Goal: a volume per atom of 18.60 Å³ for LaYGa4Pt4 (P4mm), within 0.02 Å³, by varying the biaxial strain in the (001) plane. All runs use r2SCAN in the unnamed code. Only the settings -2, -1, 0, +1 and +2 % are available for runs.

The first run, at 0 %, gives 18.85 Å³.

So far the value is too high. Given that stretching a crystal usually gives it more volume, −2 % is run next and produces 18.60 Å³.

This meets the target 18.60 Å³ within the tolerance. The search ends here, after two runs.